Which of 10 crystals that contain aluminium has a density of 2.8 g/cm³, within 0.2 g/cm³? We calculate the density with PET-MAD-S 1.6 in UPET, one candidate at a time.

For every candidate, the mean atomic mass is already known. It is given in the following table.

```
candidate,structure,mean atomic mass (u)
ScAl3B2N6,Cm,19.30
Al5As3P2,R3m,42.16
Sc5Al3N8,R-3m,26.11
Li6AlPb5,P3m1,92.05
AlGaBSb3,P3m1,78.80
Nb3Al2WC2,P3m1,67.57
Nb2Al3CuRu4,Amm2,73.46
Y2ScAl2In3N8,Pm,45.83
Sc3Al3Ga2P8,Cmm2,37.69
AlBSbAs,P3m1,58.62
```

The choice of candidate is guided by earlier results for crystals that contain aluminium, in which a higher mean atomic mass mostly came with a higher density.

The search starts with AlBSbAs, which gives 4.7 g/cm³. That is too high. Moving to a lower mean atomic mass, we take Sc3Al3Ga2P8, whose mean atomic mass is 37.69 u. Its result is 2.8 g/cm³. Since this is close enough to 2.8 g/cm³, we have found the crystal and stop here after two runs.